The formation energy of GaInSe2 (I4/mcm) depends on the share of Se replaced by Te, and the task is to find the setting at which it equals -0.405 eV/atom within 0.010 eV/atom. All calculations use PBEsol in the unnamed plane-wave code. Runs can be carried out only at 0, 25, 50, 75 and 100 %, so the answer has to be found among these settings.

At 0 %, the first run gives a value of -0.469 eV/atom. The search began at one of the two extreme settings, and the value obtained there was too low. This leaves only the settings on a single side as options, and 50 % was run next. It gave -0.357 eV/atom. By a linear estimate from the two most recent runs, the target lies at about 29 %. The calculation at the nearest available setting, 25 %, gives -0.409 eV/atom. This is within the tolerance, and the search ends here after three runs.